### A search among crystals of space group Cm that contain arsenic for a chosen transverse speed of sound

Goal: a transverse speed of sound of 2.73 km/s, to within 0.04 km/s. The candidates are 14 crystals of space group Cm that contain arsenic. SevenNet-0 calculations in SevenNet are run for one at a time. From earlier calculations, we already have the volume per atom for each candidate:

<table>
<tr><th>candidate</th><th>volume per atom (Å³)</th></tr>
<tr><td>AlIn2As3</td><td>27.5</td></tr>
<tr><td>Al2Ga4As3P3</td><td>22.2</td></tr>
<tr><td>AlGaInAs3</td><td>25.5</td></tr>
<tr><td>Al3SbAsP</td><td>24.3</td></tr>
<tr><td>Al2In3BAs6</td><td>24.4</td></tr>
<tr><td>Al3SbAs2</td><td>25.5</td></tr>
<tr><td>Al4GaB3As8</td><td>19.7</td></tr>
<tr><td>Al12Sb2AsP9</td><td>22.2</td></tr>
<tr><td>Al2Ga2Sb3As</td><td>28.3</td></tr>
<tr><td>Al4BSb3As2</td><td>24.5</td></tr>
<tr><td>AlGa3Bi2As2</td><td>28.2</td></tr>
<tr><td>Al5InSbAs4P</td><td>24.8</td></tr>
<tr><td>CuAgSi4As6</td><td>22.0</td></tr>
<tr><td>Al2In3As5</td><td>27.0</td></tr>
</table>

For crystals of space group Cm that contain arsenic, earlier results help. When the volume per atom is larger, the transverse speed of sound is mostly lower. The choice follows this trend.

The search begins with AlGa3Bi2As2. It gives 1.62 km/s. This falls short. A smaller volume per atom should help, so CuAgSi4As6 is tried. Its volume per atom is 22.0 Å³, its result 1.79 km/s. Below target, so the search turns to a smaller volume per atom. Al4GaB3As8 has 19.7 Å³ and gives 2.71 km/s. Close enough. This is the crystal with a result near 2.73 km/s, and no more candidates are needed.